The task was to find which of 9 crystals of three elements had an effective electron mass of 0.573 mₑ, within 0.030 mₑ. The effective electron mass was calculated with PBEsol in GPAW 26.7.0 for one candidate at a time. The minimum direct gap of each candidate was already known from earlier calculations and is listed below.

```
candidate,minimum direct gap (eV)
TiSiO4 (Ima2),3.76
GeSnN2 (Ima2),1.44
Ti2Ag5F13 (C2/m),1.75
TaSbO5 (Pmc2_1),2.16
RbK5Br6 (C2/m),4.33
CaAsO3 (Fm-3m),1.74
NaLi3Se2 (Cmme),1.64
In2TeS2 (I4_1md),1.56
MgZnO2 (R3m),1.61
```

Among crystals of three elements, earlier results indicated that the effective electron mass was mostly larger where the minimum direct gap was larger. The search was guided by this.

The calculation for the first candidate, Ti2Ag5F13, gave 0.872 mₑ.

Since the value was too high, the next candidate had a smaller minimum direct gap. This was In2TeS2, with a minimum direct gap of 1.56 eV, and it gave 0.204 mₑ.

Drawing a straight line through the last two results gave a minimum direct gap of about 1.66 eV for the target. We chose NaLi3Se2, whose minimum direct gap of 1.64 eV was nearest among those left, and obtained 0.582 mₑ.

That result matched 0.573 mₑ within the tolerance, so the search stopped after three runs.